The question is which of 10 films that contain silicon has a work function of 4.15 eV, to within 0.04 eV. To answer it, we calculate the work function candidate by candidate, using r2SCAN in the unnamed code. From earlier calculations we already know the mean nearest-neighbour distance of each candidate. Here they are:

| candidate | crystal structure | film | mean nearest-neighbour distance (Å) |
|---|---|---|---|
| TiNiSi(001) | Pnma | 10.4 Å | 2.38 |
| TiTaSi4(100) | Amm2 | 3.5 Å | 2.44 |
| Si3C(11-20) | R3m | 8.5 Å | 1.99 |
| Si3SnC2(11-20) | P3m1 | 5.3 Å | 1.94 |
| Sc2Pt3Si2(010) | Pbam | 13.0 Å | 2.53 |
| TiSi2(010) | Immm | 15.4 Å | 2.61 |
| Ni2Pd3PtSi3(010) | Amm2 | 15.8 Å | 2.34 |
| TiMo2Si6(001) | C222 | 13.0 Å | 2.50 |
| CuIr3Si2(100) | – | 8 Å, Cu at the surface | 2.41 |
| W2MoSi6(001) | C222 | 19.8 Å | 2.52 |

For films that contain silicon, a larger mean nearest-neighbour distance mostly goes with a smaller work function, as earlier results show. That helps us decide which candidate to try.

1. The first candidate is Sc2Pt3Si2(010), which gives 3.65 eV.
2. Since the result is too low, the next candidate should have a smaller mean nearest-neighbour distance. We take Ni2Pd3PtSi3(010) (2.34 Å) and get 4.68 eV.
3. A linear estimate based on the last two results points to a mean nearest-neighbour distance of about 2.44 Å. We pick TiTaSi4(100), whose mean nearest-neighbour distance of 2.44 Å is nearest among the remaining crystals, and get 4.72 eV.
4. The result for TiTaSi4(100) moved away from the target, against the rule of thumb. So the mean nearest-neighbour distance does not decide everything here, and we carry on with the search. To bring the value down, we go to a crystal with a larger mean nearest-neighbour distance: W2MoSi6(001), at 2.52 Å. This gives 4.16 eV.

So this is the crystal we were looking for, and the search stops here after four runs.